### Which of the crystals that contain cadmium has the wanted Debye temperature?

The goal is a Debye temperature of 162.9 K, within 8.0 K. The candidates are 12 crystals that contain cadmium. We calculate them one after the other with PET-OMat-S, using UPET 0.3.1. The table below shows the mean nearest-neighbour distance for each candidate. These values come from earlier calculations.

```
candidate	structure	mean nearest-neighbour distance (Å)
Mg2Cd2Te3Se	Pmm2	2.734
Cd2CuAg3Sn2Se8	C2	2.571
CdTe	wurtzite	2.869
Cd2Fe3Ni3C2	P4mm	2.081
Cd3HgTeSeS2	Amm2	2.639
MnCd4Te4Se	R3m	2.774
Cd5Te2Se2S	Cm	2.680
CdHg2S3	Imm2	2.580
Zn2Cd4Se3S3	P3m1	2.513
ZnCd5Se3S3	P3m1	2.557
Cd3CoO4	Pm-3m	2.345
Cd7Pd3	Im-3m	2.802
```

Earlier results for crystals that contain cadmium show a pattern. Those with a larger mean nearest-neighbour distance mostly have a lower Debye temperature. This guides our choice.

We start with Zn2Cd4Se3S3. Its Debye temperature comes out as 220.3 K.

This is too high. So we pick a crystal with a larger mean nearest-neighbour distance: Cd3HgTeSeS2, with 2.639 Å. It gives 167.9 K.

This matches the target of 162.9 K. The search ends here.